# Finding the biaxial strain in the (001) plane that gives Zr3HfO8 (Amm2) a chosen density

Our question is at what biaxial strain in the (001) plane the density of Zr3HfO8 (Amm2) reaches 7.36 g/cm³, allowing a tolerance of 0.02 g/cm³. To answer it, we run calculations with PBE in GPAW 26.7.0. Only -3, -2, -1 and 0 % are available as settings for the runs, and any answer must be chosen from among them.

Our first calculation, at 0 %, yields 7.03 g/cm³. Since the result so far is too low and since stretching a crystal usually lowers its density, the sensible next step is −2 %. Running it gives 7.26 g/cm³.

The last two runs define a straight line that crosses the target at around −2.9 %. At −3 %, the closest setting to that, the result is 7.36 g/cm³. This is close enough to 7.36 g/cm³ to count as a match, so no further runs are needed. In total we made three runs.